# Screening of crystals of two elements for a target elastic constant C12

Calculations with CHGNet 0.3.0 in the chgnet package were run one candidate at a time to find which of 13 crystals of two elements gives an elastic constant C12 of 161.9 GPa within 6.0 GPa. Earlier calculations had given the following values of volume per atom for the candidates.

```
candidate     structure  volume per atom (Å³)
GaSb        zinc blende                  30.0
W3Mo             P4/mmm                  16.1
FeCo          CsCl type                  11.4
YHg           CsCl type                  26.0
YZn           CsCl type                  23.1
NiSi2          fluorite                  13.1
TmMg3        Cu3Au type                  24.8
YMg           CsCl type                  27.5
NiSn          CsCl type                  16.4
MgZr3        Cu3Au type                  22.6
TiC           rock salt                  10.2
Mg2Pb      antifluorite                  27.9
GeO2             rutile                   9.7
```

The choice was guided by earlier results for crystals of two elements, among which a larger volume per atom mostly went with a lower elastic constant C12.

1. A first calculation for MgZr3 returned 75.6 GPa.
2. To bring the value up, a smaller volume per atom was needed. NiSi2, at 13.1 Å³, was calculated and returned 115.7 GPa.
3. The value was below the target. GeO2 followed, with a smaller volume per atom of 9.7 Å³, and yielded 159.0 GPa.

This crystal matched the requirement, and the search ended after three runs.